The question is which pressure gives Ta2C (CdI2 type) a Drude plasma energy of 3.66 eV, with a tolerance of 0.01 eV. Runs with PBEsol in VASP settle it. The setting must come from the list 0, 3, 6 and 9 GPa, as these are the only values at which a run is possible.

At 9 GPa, the starting point, the calculation yields 3.68 eV. An extreme setting starts the search, and its result exceeds the target. This leaves candidates on one side only. Among them, 3 GPa comes next and gives 3.62 eV.

A linear estimate from the last two runs places the target near 7.0 GPa. We run at 6 GPa, the closest available setting, and obtain 3.65 eV. The result is close enough to the target of 3.66 eV, so no further run is needed.